**The share of Ir replaced by Ni at which Ir (fcc) has the wanted mean nearest-neighbour distance**

Which share of Ir replaced by Ni puts the mean nearest-neighbour distance of Ir (fcc) at 2.60 Å, within 0.01 Å? Calculations with PBE in VASP 6.6.1 settle it. Runs are only available at 0, 25, 50, 75 and 100 %.

At 0 % the result is 2.74 Å. The value from the first run, at the edge of the available settings, is too high. That leaves one direction only, and 50 % gives 2.60 Å. That is close enough, so the search stops after two runs.